At which share of Nb replaced by W does the lattice parameter c of Nb4C3N (P-6m2) reach 2.8865 Å, within 0.0010 Å? Calculations with MACE-MPA-0 in MACE 0.3.16 answer this. Runs could be performed at 0, 8.33, 12.5 and 25 % and at no other settings.

The search begins at 25 %, which gives 2.8616 Å.

With the first run placed at the extreme end of the range and its result too low, the search could only move in one direction. 12.5 % was therefore tried next, giving 2.8861 Å.

That result is within the tolerance, and no further runs were needed.